This section searches 9 crystals that contain silicon for an estimated Vickers hardness of 31.2 GPa, within 0.2 GPa. Each candidate is calculated in turn with MACE-MPA-0 in MACE 0.3.16. The table shows the bulk modulus for each candidate. These values were obtained in earlier calculations.

| candidate | bulk modulus (GPa) |
|---|---|
| Si10GeSn (Pm) | 80.0 |
| Si5Sn3 (R3m) | 71.0 |
| SiC7 (P-43m) | 268.2 |
| SiGe11 (P3m1) | 74.7 |
| Si7Ge5 (Cm) | 78.8 |
| Si3GeSn2N8 (Cc) | 155.4 |
| Si3Ge3Sn2 (Pm) | 63.9 |
| Si7Ge3 (R3m) | 82.5 |
| Si3Sn3N8 (Pm) | 137.4 |

Within crystals that contain silicon, the estimated Vickers hardness is mostly higher where the bulk modulus is higher. This rule from earlier results directs the search.

Candidate 1 is Si5Sn3, with an estimated Vickers hardness of 3.9 GPa. This is below the target. The next crystal is SiC7, whose bulk modulus of 268.2 GPa is higher. It gives 31.3 GPa. This is within the tolerance. This crystal is the one sought.